### Rb2Se (antifluorite): biaxial strain in the (110) plane needed for a given band gap

For Rb2Se (antifluorite), the question is which biaxial strain in the (110) plane gives a band gap of 1.631 eV within 0.006 eV. Each run is a PBEsol+D3(BJ) calculation in the unnamed code. The geometries were relaxed with PBE prior to these calculations. The answer is limited to the computed settings, which are 0, +0.8, +1.6 and +2.4 %.

First run: 0 %, giving 1.706 eV. A value above the target at the end of the range leaves only one direction open. The run with +1.6 % comes next and gives 1.649 eV. Drawing a straight line through the last two runs puts the target near +2.11 %. The closest available setting is +2.4 %, which gives 1.618 eV. No available setting meets the target. The neighbouring settings +1.6 % and +2.4 % bracket 1.631 eV, yet both results fall outside the tolerance. Setting +2.4 % comes closest with 1.618 eV, and linear interpolation places the target near +2.06 %.